Selecting from films that contain lead by minimum direct gap

The aim is to find which of 11 films that contain lead has a minimum direct gap of 1.159 eV, to within 0.100 eV. The minimum direct gap is calculated for one candidate at a time with r2SCAN in VASP.

The candidates and their mean nearest-neighbour distance, taken from earlier calculations, are shown below.

| candidate | crystal structure | film | mean nearest-neighbour distance (Å) |
|---|---|---|---|
| AgPbAsS3(001) | P2_1/c | 7.2 Å | 2.4055 |
| Pb4TeSeS2(100) | C2/m | 7.0 Å | 2.7687 |
| PbSbAsO6(11-20) | P312 | 5.2 Å | 1.8570 |
| CdSnPbTe3(11-20) | P3m1 | 8.8 Å | 2.9221 |
| CdPbTeS(11-20) | R3m | 6.3 Å | 2.6809 |
| PbS(110) | rock salt | 10.4 Å | 2.8585 |
| ZnPbS2(11-20) | R3m | 5.8 Å | 2.3964 |
| MgPbS2(010) | Pmmn | 8.5 Å | 2.6545 |
| PbO2(100) | rutile | 5.0 Å | 2.1286 |
| SnPb2Se3(100) | I4/mmm | 4.3 Å | 2.8219 |
| PbSO3(010) | P2_1/m | 10.6 Å | 1.7173 |

Earlier results for films that contain lead show that those with a larger mean nearest-neighbour distance mostly have a smaller minimum direct gap, which guides the choice of candidate.

First, CdPbTeS(11-20) is calculated: 2.370 eV. This is too high, so a crystal with a larger mean nearest-neighbour distance is tried next: CdSnPbTe3(11-20), whose mean nearest-neighbour distance is 2.9221 Å. It gives 1.112 eV. The search is complete after two runs, as this is the crystal sought.